The aim was to find which of 11 crystals that contain vanadium had a volume per atom of 13.67 Å³, within 0.10 Å³. The volume per atom was calculated for one candidate at a time with PBE+U in VASP.

The following table lists the mean atomic mass of each candidate, which was known before any calculation.

```
candidate         mean atomic mass (u)
CaV2O6 (Fm-3m)                    26.4
VMnCdO4 (Cmcm)                    40.3
Sr3VAgO6 (R-3c)                   47.1
Li3V2AgF12 (P1)                   25.5
MgScV3O8 (Cc)                     26.9
V2TlPbF9 (C2/c)                   52.6
Y5V2O12 (C2/m)                    38.9
YVSe2O8 (Aem2)                    35.5
VFe2Ni3O8 (R-3m)                  33.3
V3Sn2O9 (Cc)                      38.2
Na6VO5 (Cmcm)                     22.4
```

The choice of the next candidate was guided by earlier results for crystals that contain vanadium: in these, a higher mean atomic mass was mostly found together with a larger volume per atom.

The first calculation, for Na6VO5, gave a volume per atom of 12.96 Å³.

This was too low, so a crystal with a higher mean atomic mass came next: MgScV3O8, with a mean atomic mass of 26.9 u. It gave 11.46 Å³.

For MgScV3O8, the value moved the wrong way despite the rule of thumb, which showed that the mean atomic mass was not the only factor. The search was continued. To raise the value, a higher mean atomic mass was needed. VMnCdO4, with a mean atomic mass of 40.3 u, came next and gave 13.72 Å³.

The value was within the tolerance, so this crystal was taken as the result of the search.